We want to know at which biaxial strain in the (0001) plane the band gap of ScInN2 (R-3m) reaches 1.4 eV, within 0.1 eV. We answer this with LDA calculations in SIESTA. Runs are available at -3.6, -2.4, -1.2 and 0 % and at no other settings.

A first calculation at 0 % returns 1.8 eV. With the first run at a limit of the range and its value too high, the remaining choices all lie on one side. The run at -2.4 % yields 1.6 eV. The result moved the right way but is still short of the target, so we go on to -3.6 %, which gives 1.4 eV. The result is close enough to the target of 1.4 eV, and no further runs are needed.